Search over biaxial strain in the (001) plane for a target band gap in In2SiGeO7 (Cm)

At which biaxial strain in the (001) plane does In2SiGeO7 (Cm) reach a band gap of 1.9 eV, to within 0.1 eV? This is settled by PBE calculations run in VASP 6.6.1. Runs can be done at -1.5, 0, +1.5 and +3 % only.

A first run is made at 0 % and gives 2.2 eV. Above target so far. To find out which way to go, the next run is at +3 % and gives 1.9 eV. Close enough to 1.9 eV. Done after two runs.